Target: a band gap of 0.256 eV for YSc2Al2N5 (R3m), within 0.004 eV. The setting varied is biaxial strain in the (10-10) plane, and the band gap is calculated with PBE using VASP. Only the following settings can be checked: -0.75, 0, +0.75 and +1.5 %.

First, at 0 %: 0.229 eV. Since the value is too low and the direction is not yet known, a second run was made at +0.75 %. It gives 0.258 eV. Since this is within tolerance, the search ends after two runs. Between the runs, interpolation puts exactly 0.256 eV at about +0.698 %.